Question: what strain along [1-100] under uniaxial stress gives WMoN2 (P-3m1) a density of 12.779 g/cm³, within 0.010 g/cm³? Runs at several settings with PET-OMAD-S in UPET 0.3.1 answer it. Possible runs are restricted to the settings -1.5, 0, +1.5 and +3 %.

Run 1 is at 0 %. It gives 12.927 g/cm³.

So far the result is too high. From physics we know that stretching a crystal usually lowers its density. Following that, the next run is at +3 %, which gives 12.779 g/cm³. Since this lies within the tolerance, the setting is accepted and the search ends.